Among 14 films that contain indium, a crystal with a surface energy of 1.25 J/m² within 0.04 J/m² is sought. The candidates are calculated one after another with PBE in the unnamed code.

Values of the mean nearest-neighbour distance are available from earlier calculations for all candidates and are collected in the table below.

```
candidate         crystal structure    film  mean nearest-neighbour distance (Å)
In2AsP(110)                   I-42d  17.2 Å                               2.5942
In2PN(11-20)                   P3m1   5.8 Å                               2.2356
Sc2InN3(10-10)                P-3m1  11.1 Å                               2.1361
InSn(10-10)               NiAs type  12.0 Å                               3.0643
In4CdAs4S(11-20)                R3m   6.5 Å                               2.6151
GaInSb2(11-20)                 P3m1   6.8 Å                               2.7265
InCuSe2(110)                  I-42d   6.2 Å                               2.4350
AlInBiAs(11-20)                 R3m  15.6 Å                               2.5958
GaIn5Pt3(100)                 I-4m2   6.8 Å                               2.7114
Y2ScInN4(100)                I4/mmm   7.2 Å                               2.2755
Ga4InSb5(11-20)                 R3m   6.7 Å                               2.7024
InP(110)                zinc blende  16.9 Å                               2.5634
ScInO3(11-20)                   R3c   8.2 Å                               2.0585
Mg3ZnIn2(010)                 P-62m  14.9 Å                               2.9943
```

The choice of candidates was guided by earlier results for films that contain indium, according to which those with a larger mean nearest-neighbour distance mostly show a lower surface energy.

1. For Y2ScInN4(100), the first crystal calculated, the surface energy comes out as 0.88 J/m².
2. This result is too low, so a crystal with a smaller mean nearest-neighbour distance is taken next: ScInO3(11-20), with a mean nearest-neighbour distance of 2.0585 Å. It gives 1.24 J/m².

This crystal is therefore the one that was sought, and the search was concluded after two runs.